We want to find the strain along [001] under uniaxial stress at which Ba3HfTi2O9 (Amm2) has a minimum direct gap of 2.60 eV, within 0.02 eV. The runs are done with PBE in GPAW 26.7.0. Keep in mind that calculations are available only at -1, 0, +1 and +2 %, so the answer has to be one of these settings.

The calculation at 0 % comes out at 2.54 eV.

This is too low, and one run does not tell us which way to go. A second run at -1 % gives 2.44 eV.

A linear estimate from the last two points puts the target near +0.6 %. We take the closest setting, +1 %, and obtain 2.63 eV.

Between 0 % and +1 % there is no further setting to try, and neither of them is within the tolerance of the target, which lies between their results. The best we can report is +1 %, giving 2.63 eV. If we draw a straight line between the two results, it crosses 2.60 eV near +0.7 %.

To close, the table shows all runs in the order in which they were made.

```json
[
  {"strain (%)": 0, "minimum direct gap (eV)": 2.54},
  {"strain (%)": -1, "minimum direct gap (eV)": 2.44},
  {"strain (%)": 1, "minimum direct gap (eV)": 2.63}
]
```